Finding the pressure that gives BaGe3SnO9 (P-6c2) a chosen volume per atom

The question is at which pressure the volume per atom of BaGe3SnO9 (P-6c2) reaches 14.802 Å³, within 0.090 Å³. Calculations with PBEsol in VASP answer it. The permitted settings are 0, 4, 8 and 16 GPa. Runs at other settings are not possible.

At 16 GPa the result is 13.547 Å³. The result up to now is too low. The relevant fact is that pressure lowers the volume per atom. This points toward 4 GPa. At 4 GPa the value is 14.761 Å³. This is close enough to the target. No further runs are needed.